The task: find, among 11 crystals of two elements, one with a shear modulus of 83 GPa, to within 4 GPa. Each candidate is calculated separately with rev-vdW-DF2 in CP2K 2026.2.

Here is the mean nearest-neighbour distance for each candidate, taken from earlier calculations.

```
candidate    structure  mean nearest-neighbour distance (Å)
BaAl2      cubic Laves                               3.1949
AlAs          wurtzite                               2.4772
WN            wurtzite                               1.9929
SiGe       zinc blende                               2.4267
WO3          ReO3 type                               1.9004
InSe          P6_3/mmc                               2.6883
Sb2S3             R-3m                               2.7550
WO2             rutile                               1.9668
LaPd3       Cu3Au type                               2.9875
GeSe              R-3m                               2.5995
SnC        zinc blende                               2.2135
```

In crystals of two elements, mean nearest-neighbour distance and shear modulus mostly move in opposite directions: a larger mean nearest-neighbour distance goes with a lower shear modulus. Earlier results show this, and we use it here.

The search begins with WO3, which gives 131 GPa.

This is too high. So the next crystal should have a larger mean nearest-neighbour distance. We take SiGe, with mean nearest-neighbour distance 2.4267 Å. It gives 55 GPa.

From a straight line through the two most recent points, a mean nearest-neighbour distance of about 2.2328 Å is expected to meet the target. Among those left, SnC (2.2135 Å) is nearest, and its result is 85 GPa.

So the search ends with this crystal, close enough to 83 GPa.